**Screening crystals that contain selenium for a target elastic constant C11**

Here we search 12 crystals that contain selenium for an elastic constant C11 of 57 GPa, allowing 5 GPa either way. Every calculation is a PBE+D3(BJ) run in the unnamed code, made for one candidate before moving on.

From earlier calculations, the volume per atom of each candidate is already known, as listed below.

| candidate | structure | volume per atom (Å³) |
|---|---|---|
| HgSe | zinc blende | 29.400 |
| Sn2SeS3 | P3m1 | 23.297 |
| NbMoSe2S2 | P3m1 | 19.143 |
| MoSeS | P-3m1 | 18.497 |
| Ni2TeSe | P4mm | 18.049 |
| Ti2SeS3 | P3m1 | 18.655 |
| Nb2SeS3 | P3m1 | 19.409 |
| ScInSe3 | P3m1 | 27.299 |
| Sn2Se3S | P3m1 | 24.803 |
| Al8Se5S3 | P3m1 | 23.359 |
| GeSn2Se6 | P-31m | 24.648 |
| ZrTeSe | P3m1 | 26.463 |

Among crystals that contain selenium, a larger volume per atom has mostly gone with a lower elastic constant C11 in earlier results, and this guides which candidate to try.

The first candidate is Ni2TeSe, whose elastic constant C11 comes out at 106 GPa. Too high, so a larger volume per atom is wanted. We take Sn2SeS3 (23.297 Å³), which yields 119 GPa. Against expectation, Sn2SeS3 moves us away from the target, so the volume per atom alone cannot guide the choice. We go on. Since the value is too high, we choose HgSe, with a larger volume per atom of 29.400 Å³, and obtain 57 GPa. This crystal is therefore the one we wanted, found after three runs.